# A survey of crystals of space group R-3m for a prescribed mean nearest-neighbour distance

Among 16 crystals of space group R-3m, a crystal is sought with a mean nearest-neighbour distance of 3.0063 Å, within a tolerance of 0.0400 Å. The mean nearest-neighbour distance of each candidate is calculated in turn with PBEsol, using VASP 6.6.1.

Known values of the mean atomic mass for all candidates are collected in the table below.

| candidate | mean atomic mass (u) |
|---|---|
| Zr2AlB6 | 30.48 |
| AgAsSe2 | 85.18 |
| CoIrSi2Ge2 | 75.43 |
| Bi2SbCl | 143.79 |
| Zr5HfN8 | 53.33 |
| In4C3 | 70.76 |
| Y2AlIn2N5 | 50.45 |
| Mo2SiC | 58.00 |
| ScGaCu2O4 | 38.22 |
| Ca2IN | 55.27 |
| Cd2AsI | 106.66 |
| HgCdTe2 | 142.05 |
| BaNiSe2 | 88.49 |
| Sc2TiB6 | 22.52 |
| Ba3Nb2O8 | 55.83 |
| K2BrCl | 48.39 |

For crystals of space group R-3m, earlier results suggest that a higher mean atomic mass usually accompanies a larger mean nearest-neighbour distance, and the candidates are chosen with this in mind. The first calculation, for Zr2AlB6, gives a mean nearest-neighbour distance of 2.0034 Å. Being too low, this value points to a crystal with a higher mean atomic mass. Cd2AsI, with 106.66 u, is calculated next and gives 2.8641 Å. The result lies below the target. A candidate with a higher mean atomic mass is therefore selected, namely HgCdTe2, at 142.05 u, and its calculation yields 2.9970 Å. This identifies the crystal sought, and the search concludes after three runs.